Which of 8 crystals of space group I4/mmm that contain iridium has a longitudinal speed of sound of 4.5 km/s, within 0.1 km/s? We calculate the longitudinal speed of sound for one candidate at a time, with PET-OMat-S in UPET. The table lists the mean nearest-neighbour distance of each candidate as obtained in earlier calculations.

| candidate | mean nearest-neighbour distance (Å) |
|---|---|
| Ir2RuSi6 | 2.46 |
| Ni2Cu2Ir | 2.51 |
| Cu3Ir | 2.60 |
| NiIr2Si6 | 2.42 |
| Cu2Ir | 2.58 |
| Ir3Ru2Si10 | 2.46 |
| Pt5Ir4 | 2.75 |
| Ni2Ir3Si10 | 2.40 |

Earlier results show that for crystals of space group I4/mmm that contain iridium the mean nearest-neighbour distance and the longitudinal speed of sound mostly move in opposite directions: a larger mean nearest-neighbour distance, a lower longitudinal speed of sound. The choice follows this rule.

Run 1, Pt5Ir4: 4.3 km/s. Below target. The next candidate, Cu3Ir, has a smaller mean nearest-neighbour distance of 2.60 Å and gives 4.5 km/s. With the target, 4.5 km/s, met, this is the crystal sought. The search ends after two runs.